Finding a crystal with a set elastic constant C13 among crystals that contain zinc

Which of 12 crystals that contain zinc had an elastic constant C13 of 45.0 GPa, within 2.0 GPa? We calculated one candidate after another with SevenNet-0 in SevenNet. The table below lists the volume per atom of each candidate from earlier calculations.

| candidate | volume per atom (Å³) |
|---|---|
| ZnInNiAs (P3m1) | 17.91 |
| EuZn2AsP (P3m1) | 21.03 |
| ZnInNiP (P3m1) | 17.94 |
| HfZn2SnO6 (R3) | 11.80 |
| ZnGeO3 (R-3) | 10.35 |
| ZnInNiSb (P3m1) | 19.64 |
| ZnAl3 (P6_3/mmc) | 16.33 |
| ZnCu2PbS4 (I-42m) | 21.24 |
| Mn2ZnNi (P4/mmm) | 13.00 |
| ZnBe2Cd2Te5 (R3m) | 29.07 |
| Ba2Ca2Zn3HgO8 (P4/mmm) | 15.65 |
| Zn5PbSe6 (P3m1) | 25.70 |

Among crystals that contain zinc, earlier results had shown that the elastic constant C13 was mostly lower where the volume per atom was larger. We used this to pick candidates. The elastic constant C13 of Mn2ZnNi, the first candidate, was 78.3 GPa. Too high: the next choice was ZnInNiSb, whose volume per atom was larger at 19.64 Å³. The result was 50.9 GPa. From a straight line through the two latest results, the target lay near a volume per atom of 21.07 Å³. We took EuZn2AsP, at 21.03 Å³, and obtained 44.3 GPa. The target of 45.0 GPa was met by EuZn2AsP, which gave 44.3 GPa.